We require a crystal, from 9 crystals that contain zinc, whose effective hole mass is 0.18 mₑ (tolerance 0.02 mₑ). Each candidate is calculated in turn with VASP at the AM05+U level.

Earlier calculations give the following values of minimum direct gap for the candidates.

| candidate | structure | minimum direct gap (eV) |
|---|---|---|
| Zn3CdSe2S2 | P3m1 | 1.6 |
| Zn2Pb2SeS3 | P3m1 | 1.2 |
| MgZnO2 | P4/mmm | 3.3 |
| ZnSe | zinc blende | 1.9 |
| Mg2Zn2SeS3 | P3m1 | 2.3 |
| Zn2Cd2SeS3 | P3m1 | 1.4 |
| Zn2Hg2SeS3 | P3m1 | 0.4 |
| Mg2ZnO3 | P-3m1 | 3.7 |
| Zn3HgSe2S2 | P3m1 | 0.9 |

In crystals that contain zinc, earlier calculations show the effective hole mass tending to be larger when the minimum direct gap is larger. Candidates are chosen with this in mind. First candidate: Zn2Cd2SeS3, giving an effective hole mass of 0.40 mₑ. Since the value is too high, the search moves to a smaller minimum direct gap and takes Zn2Hg2SeS3 (0.4 eV), which yields 0.19 mₑ. This crystal fits the target, and the search stops here.